This memo tracks a search through 11 crystals of space group P2/m for a transverse speed of sound of 4.21 km/s, within 0.10 km/s. Each candidate is run separately with PET-OMat-S in UPET 0.3.1. The mean nearest-neighbour distance for each candidate is already known from earlier calculations:

| candidate | mean nearest-neighbour distance (Å) |
|---|---|
| Ba2Mg3Hf2Co2 | 2.82 |
| Nb3W | 2.82 |
| CoRh | 2.55 |
| FeNi2 | 2.48 |
| CoNiRu2Si8 | 2.35 |
| CoPtRu2Si8 | 2.39 |
| Co5Pt | 2.49 |
| Zr2TiCrN4 | 2.17 |
| YSc2InN4 | 2.30 |
| HfTiCr2N4 | 2.11 |
| CoPdRu2Si8 | 2.38 |

Within crystals of space group P2/m, the transverse speed of sound is mostly lower when the mean nearest-neighbour distance is larger, based on earlier results. We lean on that here. We start with FeNi2. Its transverse speed of sound is 3.13 km/s. Since the value is too low, we try Zr2TiCrN4, which has a smaller mean nearest-neighbour distance of 2.17 Å. Result: 4.23 km/s. This crystal fits the requirement, which wraps up the search after two runs.